## Search over strain along [001] under uniaxial stress for a target uniaxial stress of BiSb3Te5Se (R3m)

The strain along [001] under uniaxial stress giving a uniaxial stress of -0.25 GPa ± 0.03 GPa for BiSb3Te5Se (R3m) is sought. Runs are made with PET-MAD-S 1.6+D3(BJ) in UPET 0.3.1. Only the settings -1.5, -0.75, +0.75 and +1.5 % are available for calculation.

A first run at +1.5 % gives 0.52 GPa. The value so far is too high. Since more stretching needs more tensile stress, the next setting was taken on the side this indicates: -0.75 %, which gave -0.17 GPa. The last step went the right way but not far enough, so -1.5 % is tried next. It gives -0.34 GPa. The target of -0.25 GPa is bracketed by the results for -1.5 % and -0.75 %, and these settings are neighbours, but both results are outside the tolerance. The search therefore ends without a setting. The closest result is -0.17 GPa, obtained with -0.75 %. A straight line between the two results gives about -1.10 %.